The minimum direct gap of 8 crystals of three elements is calculated one candidate after another with B3LYP in VASP, until one is within 0.030 eV of 1.547 eV. All structures used here had previously been relaxed with rev-vdW-DF2. The following table gives the known mean atomic mass of every candidate.

```
candidate          mean atomic mass (u)
Sb4Te3S3 (Cm)                        97
Sc2Ge2S5 (P-3m1)                     44
CdSnS2 (P-6m2)                       74
Sc2Ge2Te5 (P-3m1)                    97
As4Te3S3 (Cm)                        78
HgSnS2 (P-6m2)                       96
ZnSnS2 (R-3m)                        62
VBO4 (Cmmm)                          21
```

Earlier results for crystals of three elements show that those with a higher mean atomic mass mostly have a smaller minimum direct gap. This was used to guide the choice.

The first candidate is Sb4Te3S3, with a minimum direct gap of 1.183 eV.

The result is too low, so a crystal with a lower mean atomic mass is chosen next: ZnSnS2, with 62 u. It gives 2.030 eV.

From the last two results, a linear estimate gives roughly 82 u for the mean atomic mass. The candidate left that comes nearest is As4Te3S3 (78 u). It gives 1.354 eV.

A straight line through the last two results puts the target at a mean atomic mass of about 73 u. Of the crystals left, CdSnS2 comes nearest, at 74 u, and gives 1.539 eV.

The search ends here, as this crystal fits the target. In total, four runs were made.